## Search among crystals with the rock-salt structure for a target lattice parameter a

Question: which of 13 crystals with the rock-salt structure has a lattice parameter a of 5.07 Å, within 0.05 Å? The lattice parameter a is calculated with PBE in VASP 6.6.1, one candidate at a time. Known mean atomic mass for each candidate:

```
candidate,mean atomic mass (u)
LiLu,90.95
ZnSe,72.18
NbAs,83.91
GaCu,66.63
NdTe,135.92
TiSn,83.29
GaN,41.87
NbI,109.90
CaSc,42.52
YbAs,123.99
YSb,105.33
TiTe,87.73
ScSi,36.52
```

In earlier data on crystals with the rock-salt structure, candidates whose mean atomic mass is higher mostly also have a lattice parameter a that is larger. The next pick relies on this. The search starts with NdTe. The result is 6.36 Å. The result is above the target. GaCu has a lower mean atomic mass (66.63 u) and is tried next. It gives 5.10 Å. This is the one that was looked for, with the target of 5.07 Å met.